This memo reports a search among 8 crystals that contain aluminium for one with an effective electron mass of 0.296 mₑ, to within 0.020 mₑ. Candidates are calculated one after another with PBE using VASP. Below are the candidates with their band gap, obtained in earlier calculations.

```
candidate	structure	band gap (eV)
Mg4Al6SO12	I-43m	4.1
AlIn4AsP4	Imm2	0.6
Al3Ga2Sb5	Cm	0.6
AlSbO4	P3_121	2.6
ScAl4Ga3N8	R-3m	1.8
Al2GaInSb4	I-42m	0.4
AlInSi2O7	C2/m	2.7
La2TaAlO7	Cmmm	0.7
```

Earlier results for crystals that contain aluminium show that those with a larger band gap mostly have a larger effective electron mass. This guides the choice of candidates. Run 1: Al3Ga2Sb5, with 0.040 mₑ. Too low. Moving to a larger band gap, the next candidate is AlSbO4 (2.6 eV), which gives 0.513 mₑ. The next choice follows a straight line through the last two results, which reaches the target at a band gap near 1.7 eV. Nearest remaining is ScAl4Ga3N8 (1.8 eV), with 0.303 mₑ. That matches the target of 0.296 mₑ, and the search ends after three runs.